Searching among films that contain lead for a target electron affinity

Using PBE in CP2K 2026.2, we compute the electron affinity of 10 films that contain lead one by one until a candidate reaches 4.000 eV within 0.020 eV. Before computing these values, we optimize the structures with PBEsol. For each candidate, the band gap is known from earlier calculations, as the following table shows.

```
candidate        crystal structure    film  band gap (eV)
GePb2C(11-20)                  R3m   4.0 Å            0.5
Pb6TeSe2S3(100)               C2/m  19.2 Å            0.2
SnPbSeS(11-20)                P3m1   4.1 Å            1.4
SnPbTeSe(11-20)                R3m   6.6 Å            0.3
Si2PbC3(11-20)                P3m1   9.9 Å            0.5
Pb2Bi2Te5(010)                  Cm  12.7 Å            0.7
CdPb3Te4(11-20)               R-3m  11.2 Å            0.6
Sn4PbSe5(100)               I4/mmm   4.2 Å            1.2
Pb4TeSe2S(110)                P4mm  12.3 Å            0.7
MgPbSeS(11-20)                 R3m   6.0 Å            0.9
```

The choice of candidates follows a trend seen in earlier results for films that contain lead. In these, a larger band gap usually comes with a smaller electron affinity.

We start with Pb2Bi2Te5(010) and obtain an electron affinity of 3.565 eV.

A smaller band gap should raise the result, so we calculate Pb6TeSe2S3(100), with 0.2 eV, and find 4.002 eV.

With this result inside the tolerance, the search identifies this crystal and concludes after two runs.